**Locating a crystal with a given maximum zone-centre phonon frequency without LO shift among crystals of space group F-43m**

Among 13 crystals of space group F-43m, which one has a maximum zone-centre phonon frequency without LO shift of 660 cm⁻¹, to within 20 cm⁻¹? Each candidate is calculated in turn with MACE-MPA-0, using MACE 0.3.16.

The table below lists the mean nearest-neighbour distance of every candidate, taken from earlier calculations.

| candidate | mean nearest-neighbour distance (Å) |
|---|---|
| CaTaFe4 | 2.62 |
| BaSrZrGeO6 | 2.14 |
| MnAlFeAu | 2.63 |
| SrCaScGeO6 | 2.10 |
| BaLaTiAlO6 | 2.11 |
| TiNi4SnO8 | 1.96 |
| TaAlCoAg | 2.69 |
| Li2GaPt | 2.63 |
| Mg4SiGeO8 | 1.84 |
| CaLiPb2 | 3.35 |
| Ta4FeTe4Se4 | 2.57 |
| Mn2AlCo | 2.48 |
| InFeAgPd | 2.80 |

To guide the choice, we rely on earlier results for crystals of space group F-43m: where the mean nearest-neighbour distance is larger, the maximum zone-centre phonon frequency without LO shift is mostly lower.

1. For CaTaFe4, the first candidate, the calculated maximum zone-centre phonon frequency without LO shift is 267 cm⁻¹.
2. This is too low, so the next candidate should have a smaller mean nearest-neighbour distance: TiNi4SnO8, with 1.96 Å. It gives 648 cm⁻¹.

As this falls within the tolerance, the search ends with this crystal, after two runs in total.